At what pressure does YbWSnO6 (P4mm) reach a volume per atom of 12.544 Å³, within 0.030 Å³? Calculations with LDA in the unnamed plane-wave code can answer that, as follows. Runs can be set up at 0, 3, 6 and 9 GPa, but not at any setting other than these.

Starting at 6 GPa, the calculation gives 12.694 Å³.

Here it helps to recall that pressure lowers the volume per atom. The value is currently too high, so the next run uses 9 GPa and gives 12.532 Å³. That is within tolerance of the target, so the search stops here.